The question is which biaxial strain in the (100) plane brings the longitudinal speed of sound of MgZnO2 (P-4m2) to 6.685 km/s within 0.003 km/s. It is answered by runs with PBEsol in Quantum ESPRESSO. Runs are possible only at -2, -1, 0, +1 and +2 %.

The first run is at +1 % and gives 6.592 km/s. The value is too low. A single run gives no direction, so the next try is at +2 %. The result is 6.527 km/s. A straight line through the last two runs reaches the target near -0.4 %. The nearest available setting is 0 %, which gives 6.642 km/s. The linear estimate from the last two runs is about -0.7 %. The next run uses the nearest available setting, -1 %, and gives 6.678 km/s. The direction was right, but the step was too small. The next run is at -2 % and gives 6.685 km/s. This is within the tolerance of the target. The search ends with five runs in total.